Tuning the lattice parameter c of Mg3ZnO4 (Cmmm) by share of O replaced by S

Search for the share of O replaced by S that brings the lattice parameter c of Mg3ZnO4 (Cmmm) to 3.3756 Å, within 0.0500 Å, using BLYP+D3 calculations in SIESTA. The available settings are 0, 25, 50 and 100 %. No runs are possible between or beyond them.

Run 1, at 100 %, gives 3.7015 Å. An end setting was used first and its value is too high. Only one side is left to search, and 25 % comes next, with 3.2157 Å. From a linear estimate the target lies at about 50 %. The run at 50 %, as near as is available, gives 3.4803 Å. Neither 25 % nor 50 % is within tolerance, though the target (3.3756 Å) lies between their results and the two are neighbouring settings. The closer of the two is 50 %, with 3.4803 Å. By straight-line interpolation the target would be reached near 40 %.